### Ge5TeSe4 (C2/m): finding the pressure that gives a wanted mean nearest-neighbour distance

The aim here is to find the pressure at which Ge5TeSe4 (C2/m) has a mean nearest-neighbour distance of 2.7935 Å, to within 0.0006 Å. The runs were done with PET-OMat-S in UPET 0.3.1. Bear in mind that we can only look at 0, 0.5, 1, 1.5 and 2 GPa, since those are the settings for which runs can be done here.

Starting from 0 GPa, the first result is 2.8004 Å.

The value so far is too high. Since pressure usually brings the atoms closer together, the next setting to try is 0.5 GPa, which gives 2.7997 Å.

That moved toward the target without reaching it. Going further, to 1 GPa, gives 2.7973 Å.

From the last two runs, a linear estimate places the target at about 1.79 GPa. At 2 GPa, the closest available setting, the result is 2.7891 Å.

A straight-line estimate through the last two runs lands at about 1.46 GPa. Since 1.5 GPa is the nearest available setting, that was run next, giving 2.7936 Å.

That meets the target within the tolerance, which ends the search after five runs.